# Tuning the minimum direct gap of Mn2TeSe (P-6m2) by biaxial strain in the (0001) plane

The minimum direct gap of Mn2TeSe (P-6m2) should come to 1.201 eV, within 0.004 eV. The biaxial strain in the (0001) plane that achieves this is sought with r2SCAN in VASP 6.6.1. Structures come from an earlier relaxation with PBE. At -1.6, -0.8, 0, +0.8 and +1.6 % a run is possible, and at no other setting.

The first run, at +1.6 %, gives 1.217 eV. Already at an end of the range, the first run gave a value that is too high. That leaves settings on one side only. Next is 0 %, which gives 1.188 eV.

By a linear estimate, the target lies near +0.72 %. The next run uses the nearest setting, +0.8 %, and returns 1.204 eV. That is within the tolerance of the target, so the search ends.